**Selection from crystals that contain mercury by formation energy**

From 10 crystals that contain mercury, a crystal with a formation energy of -1.6566 eV/atom, within 0.0100 eV/atom, is to be found. Candidates are calculated singly with PBE in the unnamed code. The candidates are listed with their known mean atomic mass.

```
candidate    structure  mean atomic mass (u)
Na8InHg3Pb4      P-6m2                 108.1
Zn4HgSnS6        P-3m1                  64.4
Hg5PbS6             Pm                 116.9
ZnHg2S3             C2                  93.8
MnNi2Hg        Heusler                  93.2
Mg2ZnHgO4         Amm2                  47.3
CuHgTeS          P-4m2                 105.9
HgZnTe2          P-4m2                 130.3
Be3HgTe2S2         R3m                  68.4
CdHgS2           P-4m2                  94.3
```

The choice is guided by a trend seen in earlier results for crystals that contain mercury: the mean atomic mass and the formation energy mostly rise together.

ZnHg2S3 is calculated first, giving -0.3180 eV/atom. Too high. A lower mean atomic mass is chosen next, that of Mg2ZnHgO4 (47.3 u), which yields -1.6548 eV/atom. The crystal sought is thus identified after two runs.